Screening crystals of space group Pn-3m for a target density

We searched among 8 crystals of space group Pn-3m for one with a density of 5.069 g/cm³, within 0.100 g/cm³, calculating the density with PBE in GPAW for one candidate at a time. As a guide to the search, the table below lists the mean atomic mass of each candidate, which is already known.

```
candidate  mean atomic mass (u)
Au2S                      142.0
Zr2HO3                     38.6
Ag2S                       82.6
Cu2S                       53.1
Cu2Se                      68.7
Mg3P2                      27.0
Cd3As2                     97.4
KNa3O2                     23.3
```

Since earlier results for crystals of space group Pn-3m show that a higher density is mostly found where the mean atomic mass is higher, the search was directed accordingly.

The first candidate, KNa3O2, gives a density of 2.293 g/cm³.

The value falls short of the target, and we therefore selected Cu2Se, whose mean atomic mass of 68.7 u is higher. Its calculation gives 4.718 g/cm³.

Going by a linear estimate through the last two results, the target lies at a mean atomic mass near 75.3 u. Among the remaining crystals, Ag2S is closest with 82.6 u, and it gives 5.101 g/cm³.

With agreement within the tolerance, this crystal is the one sought, found after three runs.